To find the strain along [111] under uniaxial stress at which GaP (zinc blende) has a mean nearest-neighbour distance of 2.3712 Å (within 0.0020 Å), I ran a series of PBE calculations with SIESTA 5.4.2. Only -2, -1, 0, +1 and +2 % are available as settings for the runs.

The search begins at 0 %, which gives 2.3987 Å.

At this point the result is too high. We know that stretching a crystal usually moves its atoms apart, so the search moves to -1 %, and that run gives 2.3848 Å.

A straight line through the last two runs reaches the target at about -2.0 %. The nearest available setting is -2 %, which gives 2.3715 Å.

The result is within the tolerance, which ends the search after three runs.